The question is which of 12 crystals that contain gold has a mean nearest-neighbour distance of 2.720 Å, within 0.020 Å. The mean nearest-neighbour distance is calculated for one candidate at a time with r2SCAN in the unnamed code.

The known values of mean atomic mass for all candidates are given in the following table.

```
candidate          structure  mean atomic mass (u)
VAu4                    C2/m                167.76
In2CuAuS4                I-4                 77.30
AuPt                  P4/nmm                196.03
YAuSO                    R3m                 83.48
AlAuS2              P6_3/mmc                 72.02
Ca6AuSiN2              Fm-3m                 49.35
CdAu5                  F-43m                182.88
CoAuSi2               Pmn2_1                 78.02
Na4Ag3AuTe2Se2          Fmm2                 85.47
AlGaAu          half-Heusler                 97.89
ZnAu               CsCl type                131.18
LaAuSn                P6_3mc                151.53
```

Among crystals that contain gold, mean atomic mass and mean nearest-neighbour distance mostly rise together according to earlier results. This trend was used to pick the next candidate. A first calculation for Ca6AuSiN2 yields 2.597 Å. To bring the result up, AlAuS2 was tried, having a higher mean atomic mass of 72.02 u. It gives 2.327 Å. The result for AlAuS2 moved away from the target, against the rule of thumb, so mean atomic mass is evidently not all that matters. The search is continued. To bring the result up, LaAuSn was tried, having a higher mean atomic mass of 151.53 u. It gives 2.940 Å. A linear estimate from the last two results places the target near a mean atomic mass of 122.99 u. The closest remaining candidate is ZnAu, at 131.18 u, which gives 2.727 Å. This crystal meets the tolerance and is the one that was looked for.